Here we search for the pressure that gives AlN (wurtzite) a minimum direct gap of 5.67 eV, within 0.02 eV, using HSE06 in Quantum ESPRESSO. The structures themselves were relaxed with PBEsol, not with the method used for the values. Only the settings 0, 2.5, 5 and 10 GPa are available for runs.

A first run at 5 GPa gives 5.78 eV.

Too high. To learn which way to move, we run a second time at 10 GPa and get 5.98 eV.

Draw a straight line through the last two results: it hits the target near 2.2 GPa. The nearest setting we can use is 2.5 GPa, and it gives 5.67 eV.

This is within the tolerance, so the search stops here.